Screening crystals of three elements by formation energy

To find a crystal with a formation energy of −3.4241 eV/atom (within 0.1000 eV/atom) among 13 crystals of three elements, I ran PBEsol calculations in Quantum ESPRESSO, one candidate after another. Here are the volumes per atom of the candidates, as known from previous calculations:

| candidate | volume per atom (Å³) |
|---|---|
| GaCuSe2 (I-42d) | 21.41 |
| Hf2GaRh (Pmmm) | 17.22 |
| CaZn2As2 (P-3m1) | 20.31 |
| HfTaC2 (P-6m2) | 13.58 |
| CdHg3Te4 (Cm) | 34.68 |
| GaInP2 (R-3m) | 18.30 |
| Ti2InN3 (P-3m1) | 10.37 |
| La4PdO8 (Cmmm) | 13.98 |
| ScAlO3 (Pnma) | 9.27 |
| Al3InN4 (Cm) | 11.62 |
| CaTiO3 (I4/mcm) | 11.07 |
| Ta3AlC2 (P6_3/mmc) | 13.03 |
| TiV3Mo8 (P-4m2) | 15.86 |

Earlier results for crystals of three elements show that those with a larger volume per atom mostly have a higher formation energy, and I used that to guide the choice.

La4PdO8 was calculated first and gave a formation energy of −2.7337 eV/atom. With the result too high, I turned to Ti2InN3, which has a smaller volume per atom (10.37 Å³), and obtained −1.1291 eV/atom. With Ti2InN3 the search went backwards, despite the rule of thumb, so the volume per atom evidently isn't everything. Being above the target, this pointed towards a smaller volume per atom, so I took ScAlO3 next, with a volume per atom of 9.27 Å³, and got −3.3805 eV/atom. So this is the crystal in question, and the search ended after three runs.